At which biaxial strain in the (100) plane does the mean nearest-neighbour distance of Si3Ge (P-4m2) reach 2.379 Å, within 0.002 Å? Tersoff calculations in LAMMPS answer this. Calculations are available only at 0, +1.2, +2.4 and +3.6 %.

A first calculation at 0 % returns 2.367 Å.
The value so far is too low. Since stretching a crystal usually moves its atoms apart, the next run uses +2.4 %, which gives 2.389 Å.
A straight line through the two latest results meets the target near +1.3 %, so the next run uses +1.2 % and gives 2.378 Å.
The result lies close enough to 2.379 Å, within the tolerance, and the search is complete.